The search concerns 13 films with (11-20) faces, and the goal is a minimum direct gap of 4.339 eV, within 0.100 eV. With PBEsol in SIESTA 5.4.2, the candidates are calculated one at a time.

As a starting point, the mean nearest-neighbour distance of each candidate is taken from earlier calculations and shown in the table.

| candidate | crystal structure | film | mean nearest-neighbour distance (Å) |
|---|---|---|---|
| RbBrO3(11-20) | R3m | 9.2 Å | 1.955 |
| InSb(11-20) | wurtzite | 4.7 Å | 2.798 |
| Mg2GeSe3(11-20) | P-3m1 | 3.9 Å | 2.554 |
| GaInBiSb(11-20) | R3m | 9.1 Å | 2.750 |
| BN(11-20) | wurtzite | 7.6 Å | 1.503 |
| Pb2SeS(11-20) | R-3m | 8.6 Å | 2.797 |
| GaInP2(11-20) | P3m1 | 6.0 Å | 2.402 |
| MgCdTe2(11-20) | R3m | 9.3 Å | 2.778 |
| CsAsF6(11-20) | R-3 | 11.1 Å | 1.950 |
| MgCdS2(11-20) | P3m1 | 8.2 Å | 2.436 |
| GaInSbAs(11-20) | R3m | 8.8 Å | 2.585 |
| Zn2PI(11-20) | P3m1 | 4.0 Å | 2.359 |
| BaSrI2F2(11-20) | R-3m | 4.3 Å | 2.798 |

For films with (11-20) faces, earlier results link a larger mean nearest-neighbour distance to a smaller minimum direct gap in most cases. The choice of the next candidate follows this rule.

The first candidate is Zn2PI(11-20), whose minimum direct gap comes out at 3.385 eV. This is too low, so a crystal with a smaller mean nearest-neighbour distance comes next: RbBrO3(11-20), with 1.955 Å. It gives 3.643 eV. Being too low, the value points to a smaller mean nearest-neighbour distance. Accordingly, CsAsF6(11-20) (1.950 Å) is calculated next, giving 4.733 eV. No further candidate remains whose mean nearest-neighbour distance lies between 1.950 Å and 1.955 Å, the range in which the results so far and the rule of the search locate a crystal with 4.339 eV. The best approach to it was made by CsAsF6(11-20), at 4.733 eV, and the search is concluded.